We calculate the band gap of 9 crystals that contain cadmium one after the other with PBEsol in Quantum ESPRESSO, until a value lies within 0.04 eV of 0.74 eV. The table below lists the formation energy of every candidate, taken from earlier calculations.

```
candidate,structure,formation energy (eV/atom)
MgZn2CdS4,Pm,-0.900
Cd3SeS2,I-4m2,-0.599
Mg3Zn2CdTe6,P3m1,-0.580
MgZn3CdO5,Cm,-1.601
MgCdAuSn,F-43m,-0.113
Ca3CdI2N2,Cmm2,-0.883
Cd2SeS,Pmc2_1,-0.589
ZrCdPbTe4,R3m,-0.450
CdHgTeSe,Pmm2,-0.294
```

The search draws on a trend seen earlier for crystals that contain cadmium: a higher formation energy mostly comes with a smaller band gap.

1. The first candidate is MgZn2CdS4, with a band gap of 1.77 eV.
2. To bring the value down, MgCdAuSn is chosen for its higher formation energy of -0.113 eV/atom. It yields 0.00 eV.
3. Linear estimate from the last two results: a formation energy of about -0.442 eV/atom. Nearest remaining candidate: ZrCdPbTe4 (-0.450 eV/atom). Result: 0.00 eV.
4. The result falls short of the target. Moving to a lower formation energy, we take Cd3SeS2 (-0.599 eV/atom), which gives 0.74 eV.

This is the crystal the search was looking for.